Among 12 crystals that contain cadmium, we looked for a crystal with an elastic constant C44 of 11.00 GPa, within 2.00 GPa. Each candidate was calculated separately with LDA in SIESTA 5.4.2. Earlier calculations had given the volume per atom for every candidate. The values were as follows.

| candidate | structure | volume per atom (Å³) |
|---|---|---|
| AlCd2AgSe4 | I-42m | 25.6 |
| Zn3CdCl8 | R-3m | 20.8 |
| Cd5Se4S | R3m | 26.8 |
| Zn3CdO4 | P-43m | 12.4 |
| CdPd | CsCl type | 16.0 |
| Cd3TeS2 | P3m1 | 26.4 |
| Cd3SeS2 | P-3m1 | 20.0 |
| CdSe | rock salt | 21.9 |
| CdSe | P6_3/mmc | 26.3 |
| ZnCdHgTe3 | P3m1 | 30.7 |
| MgCdS2 | I-42d | 22.9 |
| MgCdHgTe3 | P3m1 | 33.2 |

We used a trend seen in earlier results for crystals that contain cadmium: a larger volume per atom mostly went with a lower elastic constant C44. AlCd2AgSe4 was taken first, and its elastic constant C44 came out at 22.03 GPa. Because the last result was too high, Cd5Se4S, with a larger volume per atom of 26.8 Å³, was calculated next and gave 13.54 GPa. That was too high, so a crystal with a larger volume per atom came next: ZnCdHgTe3, whose volume per atom was 30.7 Å³. It gave 14.54 GPa. With ZnCdHgTe3, the result moved away from the target although the rule of thumb suggested otherwise, so the volume per atom was not the only factor at work. The search continued. Since the value was too high, the next candidate had a larger volume per atom. This was MgCdHgTe3, with a volume per atom of 33.2 Å³, and it gave 10.42 GPa. This crystal met the requirement, and no further candidates were checked.